The question was at which biaxial strain in the (0001) plane the mean nearest-neighbour distance of ZrNCl (R-3m) reached 2.312 Å, within 0.003 Å. We answered it with PET-OMat-S+D3(BJ) calculations in UPET. The available settings were -4.5, -3, -1.5 and 0 %. No others could be used.

We started at 0 %. The result was 2.334 Å.
We had a value that was too high. The physics was clear: stretching a crystal usually moves its atoms apart. So -3 % came next. Its result was 2.292 Å.
We drew a straight line through the last two results. It hit the target near -1.6 %. We ran the closest setting, -1.5 %, and got 2.313 Å.
The result was close enough to the target of 2.312 Å. The search ended after three runs.